Tuning the mean nearest-neighbour distance of Co2NiMo2 (I4/mmm) by biaxial strain in the (110) plane

We seek the biaxial strain in the (110) plane for which the mean nearest-neighbour distance of Co2NiMo2 (I4/mmm) equals 2.486 Å within 0.001 Å. The calculations are done with CHGNet 0.3.0 using the chgnet package. Calculations could be carried out at 0, +0.75, +1.5 and +2.25 % and at no other settings.

The first run, at 0 %, gives 2.508 Å.

Since the first setting lies at one end of the range, a result that is too high leaves only one side open. The search moves to +0.75 %. This run gives 2.500 Å.

The last two runs suggest, on a straight line, a setting of about +2.06 %. The closest available choice is +2.25 %, which gives 2.486 Å.

The tolerance is met, and the search stops after three runs.